# The pressure at which SrZrSnPbO6 (P4/mmm) reaches a target band gap

At which pressure does the band gap of SrZrSnPbO6 (P4/mmm) come to 2.34 eV? We accept results within 0.02 eV. The calculations use PBEsol in VASP. The runs are limited to 0, 2.5, 5 and 7.5 GPa.

We begin with a run at 0 GPa. It gives 1.99 eV. The search started at one end of the range, and the result was too low. That leaves only the settings on one side. I chose 2.5 GPa for the next run. The result was 2.16 eV. We draw a straight line through the last two results. It meets the target at about 5.1 GPa. So we run at 5 GPa, the closest available setting, and get 2.33 eV. So the target of 2.34 eV is met within the tolerance. It took three runs.